We want to find the pressure at which ZrO2 (P2_1/c) has a band gap of 3.87 eV, within 0.03 eV. To find it, we use calculations with PBEsol, carried out in VASP. Calculations are available only at the following settings: 0, 3, 6 and 12 GPa.

Our starting point is 0 GPa, which gives 3.57 eV.

Since the first run already sat at one end of the range of settings and its value was too low, the remaining candidates all lie on one side of it. Of these, 3 GPa comes next, and it gives 3.67 eV.

Since the last step helped but did not go far enough, the next run is at 6 GPa. It gives 3.87 eV.

This lies close enough to the target, and we stop here.